A search among zinc vacancies in crystals that contain selenium for a given defect formation energy

Calculations with SevenNet-0 in SevenNet 0.13.0 are made one candidate at a time to find which of 11 zinc vacancies in crystals that contain selenium has a defect formation energy of 0.9 eV, within 0.1 eV. Values of outward shift of the neighbours for all candidates are available from previous calculations:

| candidate | crystal structure | defect | mean outward shift of neighbours (Å) |
|---|---|---|---|
| ZnSe | I-4m2 | Zn vacancy, −1% biaxial strain in the (001) plane, cell of 31 atoms | −0.2 |
| MgZnSe2 | P3m1 | Zn vacancy, cell of 35 atoms | 0.0 |
| Zn5Se4S | R3m | Zn vacancy (site 5 of 5), cell of 29 atoms | −0.2 |
| Zn2SeS | P-4m2 | Zn vacancy, cell of 31 atoms | −0.1 |
| Zn6Cd2SeS7 | P3m1 | Zn vacancy (site 3 of 6), cell of 47 atoms | 0.0 |
| Zn5CdTeSe5 | Cm | Zn vacancy (site 3 of 5), cell of 35 atoms | −0.1 |
| Zn3SeS2 | P3m1 | Zn vacancy (site 2 of 6), cell of 35 atoms | 0.0 |
| Zn2TeSe | P3m1 | Zn vacancy (next to 3 Se and 1 Te), cell of 35 atoms | −0.1 |
| ZnAl2Se4 | I-4 | Zn vacancy, cell of 34 atoms | −0.1 |
| Zn3Cd2Se4S | R3m | Zn vacancy (site 1 of 3), cell of 29 atoms | −0.1 |
| Zn2Hg2SeS3 | P3m1 | Zn vacancy (site 2 of 2), cell of 31 atoms | 0.0 |

The choice of candidates follows a trend seen in earlier results for zinc vacancies in crystals that contain selenium, where a larger outward shift of the neighbours mostly goes with a higher defect formation energy.

Candidate 1 is the Zn vacancy in Zn3Cd2Se4S, and the result is 2.7 eV.

Too high. Moving to a smaller outward shift of the neighbours, the next candidate is the Zn vacancy in ZnSe (−0.2 Å), with a result of 0.9 eV.

The result agrees with the target of 0.9 eV within the tolerance. The search ends with this crystal.